At what biaxial strain in the (11-20) plane does the refractive index at 193 nm of Mg5HgSe2S4 (P3m1) come to 3.005? A result within 0.004 is accepted, and each run is made with LAK in VASP. The calculations were performed on structures previously relaxed with HSE06. It is assumed that runs are possible at -4.5, -3, -1.5 and 0 % and at no other settings.

First, the calculation is carried out at 0 %. The result is 2.924. The value from the first run, made at a limiting setting, is too low. The search is thus confined to one side, and -1.5 % is tried next, giving 2.961. The linear estimate from the last two runs is about -3.3 %. Since -3 % is the nearest available setting, it is chosen, and it gives 2.985. A straight-line estimate from the last two runs gives approximately -4.2 %. The nearest possible setting, -4.5 %, is taken, and a value of 3.005 results. The result agrees with the target within the tolerance, so the search is stopped after four runs.

For reference, every run is summarized below in the order of execution.

```
strain (%)  refractive index at 193 nm
0                                2.924
-1.5                             2.961
-3                               2.985
-4.5                             3.005
```